This section searches 9 crystals of space group P-6m2 that contain oxygen for one with a maximum atomic spin moment of 3.00 μB, within 0.07 μB, calculating one candidate at a time with PBEsol in Quantum ESPRESSO. Listed below is the density of states near the Fermi level for each candidate, as found in earlier calculations.

```
candidate  DOS within 0.2 eV of the Fermi level (states/eV per atom)
ZnFeO2                                                           0.7
Y2MnCoO6                                                         0.4
Ti2Te2O                                                          0.9
Y2CrCoO6                                                         0.6
MnGa2SnO6                                                        0.2
MnGa2PbO6                                                        0.1
MnGa2GeO6                                                        0.1
MnZnO2                                                           0.2
Y2AlCoO6                                                         0.4
```

For crystals of space group P-6m2 that contain oxygen, earlier results point to a trend: a higher density of states near the Fermi level mostly comes with a smaller maximum atomic spin moment. The choice of candidates follows it.

Starting with Y2CrCoO6, the calculation gives 2.24 μB. With the value below the target, Y2MnCoO6 is tried next for its lower density of states near the Fermi level of 0.4 states/eV per atom. The result is 3.02 μB. Since the result falls within the tolerance of the target, this crystal is the answer and the search ends.